Question: at which biaxial strain in the (0001) plane does the maximum zone-centre phonon frequency without LO shift of GaSe (R3m) reach 310.2 cm⁻¹, within 1.0 cm⁻¹? Calculations with r2SCAN+D3(BJ) in GPAW answer it. Runs are possible only at -1.2, 0, +1.2 and +2.4 %.

Starting at +2.4 % gives 308.2 cm⁻¹.

The opening run took the outermost setting and fell short of the target. This leaves a single direction open. Moving to +1.2 % gives 313.2 cm⁻¹. No setting meets the target 310.2 cm⁻¹. The neighbouring settings +1.2 % and +2.4 % bracket it without either result falling within tolerance, and +2.4 % comes closest with 308.2 cm⁻¹. Linear interpolation between them puts the target near +1.9 %.